The search is for a crystal among 11 crystals of 5 elements whose minimum direct gap is 0.29 eV, within 0.06 eV. Candidates are calculated one at a time with PBE in GPAW. All structures used here had first been relaxed with LDA. The following table gives the known mean atomic mass of every candidate.

```json
[
  {"candidate": "BaSrZrPbO6", "structure": "Pmmm", "mean atomic mass (u)": 61.9},
  {"candidate": "ZrTiPb2S2O4", "structure": "I4mm", "mean atomic mass (u)": 68.2},
  {"candidate": "BaSrZrTiO6", "structure": "Pmmm", "mean atomic mass (u)": 46.0},
  {"candidate": "AgAuHgSiS4", "structure": "I-4", "mean atomic mass (u)": 82.7},
  {"candidate": "ZrTiSn2S2O4", "structure": "I4mm", "mean atomic mass (u)": 50.5},
  {"candidate": "Cs2Hg2Sb2SeS5", "structure": "Cm", "mean atomic mass (u)": 95.8},
  {"candidate": "Ca2ZrTiS2O4", "structure": "I4mm", "mean atomic mass (u)": 34.7},
  {"candidate": "Ba6Na2TaBiO12", "structure": "R-3", "mean atomic mass (u)": 66.0},
  {"candidate": "Cs2Zn2Sb2SeS5", "structure": "Cm", "mean atomic mass (u)": 73.3},
  {"candidate": "Ba6Na2BiSbO12", "structure": "R-3", "mean atomic mass (u)": 63.3},
  {"candidate": "Y2AlGa2InN6", "structure": "P1", "mean atomic mass (u)": 45.3}
]
```

The choice of candidates rests on earlier results for crystals of 5 elements: in these, a higher mean atomic mass usually comes with a smaller minimum direct gap. First, Ca2ZrTiS2O4 is calculated. Its minimum direct gap comes out as 2.36 eV. Since the value is too high, AgAuHgSiS4 is chosen next for its higher mean atomic mass of 82.7 u. It yields 0.31 eV. The result agrees with 0.29 eV within the tolerance, which identifies this crystal as the one sought.